For Zr2HfTiO8 (C222), the share of O replaced by S is changed until the lattice parameter a comes to 7.05 Å, within 0.03 Å. Method: PBEsol. Program: VASP. Runs are available only at 0, 12.5, 75 and 100 %.

The search starts at 75 %. The result is 6.95 Å.

This is below the target. To find the direction, a second run is made at 100 %. It gives 7.03 Å.

This is within the tolerance. The search ends.